Among 9 crystals of space group P4/mmm, a crystal with a net spin moment per atom of 1.34 μB, within 0.04 μB, is sought. Calculations with PBE in VASP 6.6.1 are carried out for one candidate after another. Values of the density of states near the Fermi level from earlier calculations are given below for all candidates.

| candidate | DOS within 0.2 eV of the Fermi level (states/eV per atom) |
|---|---|
| Co2PdPt | 1.2 |
| TaFeSn2O6 | 0.3 |
| Fe6SiGe | 0.7 |
| FeCu3 | 0.6 |
| CdFeCo2 | 0.9 |
| La2AlFeS6 | 0.6 |
| NaNb2FeO6 | 0.6 |
| Ba2VFeO6 | 0.3 |
| Sr2FeOsO6 | 0.4 |

Among crystals of space group P4/mmm, a higher density of states near the Fermi level has mostly been found together with a larger net spin moment per atom in earlier results, and the selection was guided accordingly.

FeCu3 is calculated first. A net spin moment per atom of 0.66 μB is obtained.

Since the value is too low, a candidate with a higher density of states near the Fermi level is chosen. CdFeCo2 (0.9 states/eV per atom) gives 1.34 μB.

The target 1.34 μB is thereby met, so this crystal was taken as the one looked for.